Calculations with PBEsol, performed in CP2K, were used to establish at which share of Cd replaced by Mg the band gap of CdF2 (fluorite) came to 3.471 eV within a tolerance of 0.100 eV. Runs were possible only at the following settings: 0, 25, 50, 75 and 100 %.

A first calculation was carried out at 0 % and gave 2.817 eV. Since the first run already lay at an end of the range and fell below the target, the remaining choices lay on a single side. The search moved to 25 %, where the result was 3.211 eV. Drawing a straight line through the two most recent results gave an estimate of about 41 %. At 50 %, the nearest setting available, the value was 3.686 eV. The search ended without a setting inside the tolerance. Results at the adjacent settings 25 % and 50 % bracketed the target of 3.471 eV, with 50 % the closer at 3.686 eV. Interpolating linearly, the target would have been reached at roughly 39 %.

The runs described above are listed below in the order in which they were made.

```
share replaced (%)  band gap (eV)
0                           2.817
25                          3.211
50                          3.686
```